The question is at which biaxial strain in the (0001) plane the band gap of GaSe (R3m) reaches 0.308 eV, within 0.040 eV. I answered it with PBE+D3(BJ) calculations in GPAW. Calculations can only be done at -2, -1, 0, +1 and +2 %.

The first run, at 0 %, gives 0.785 eV. The value is above the target. With a single point the direction is unknown, so I tried +2 % next, which gives 0.327 eV. With this result inside the tolerance, the search is complete after two runs.